**Finding the share of N replaced by C that gives Al3InN4 (Pm) the lattice parameter c I want**

Which share of N replaced by C brings the lattice parameter c of Al3InN4 (Pm) to 5.630 Å, within 0.005 Å, can be answered with r2SCAN calculations in VASP, and that is what was done here. The choice is restricted to 0, 6.25, 12.5 and 25 %, since those are the only settings at which runs can be made.

The search begins at 12.5 %, which gives 5.669 Å. That is higher than wanted. To find out in which direction to move, a second run was done at 25 %, with the result 5.695 Å. The direction was wrong, so the search turns around to 0 %, where the result is 5.591 Å. With the target bracketed by 0 % and 12.5 %, a run at 6.25 % between them comes out at 5.631 Å. The run at 6.25 % gives 5.631 Å, which satisfies the target, and the search ends after four runs. Interpolated from the runs, exactly 5.630 Å corresponds to around 6.09 %.